The task: find, among 11 crystals that contain nickel, a crystal whose volume per atom comes within 0.5 Å³ of 14.9 Å³. VASP 6.6.1 computes one candidate after the other with PBE.

The following table gives the known mean atomic mass of each candidate.

```
candidate              mean atomic mass (u)
AlNiCu (Imm2)                          49.7
NiAuBi2 (P-3m1)                       168.4
Ti3Ni20B6 (Fm-3m)                      47.7
La2Ni2Cu4P5 (I4/mmm)                   61.9
Zn2CdNiO4 (Cm)                         45.7
Hf9Ni5Ge8 (Immm)                      112.8
Nb3Ni20B6 (Fm-3m)                      52.3
CoNiRuSi6 (P3m1)                       43.0
TbFe3Ni6P5 (P6_3/mmc)                  55.6
Ho6GaNi2 (Immm)                       130.7
AlInNiCu (I4/mmm)                      66.0
```

For crystals that contain nickel, earlier results link the two properties: where the mean atomic mass is higher, the volume per atom is mostly larger too. That pattern steers the search. We begin with CoNiRuSi6, which gives 13.8 Å³. The result falls short. The next candidate, Nb3Ni20B6, has a higher mean atomic mass of 52.3 u and yields 10.2 Å³. The result for Nb3Ni20B6 moves away from the target, against the rule of thumb, so the mean atomic mass is not all that counts. The search continues. Since the value lies below the target, we choose Hf9Ni5Ge8 for its higher mean atomic mass, 112.8 u. Its result is 16.6 Å³. That is too high, so we pick a crystal with a lower mean atomic mass: AlInNiCu, with 66.0 u. It gives 14.6 Å³. This is the crystal the search is after, found after four runs.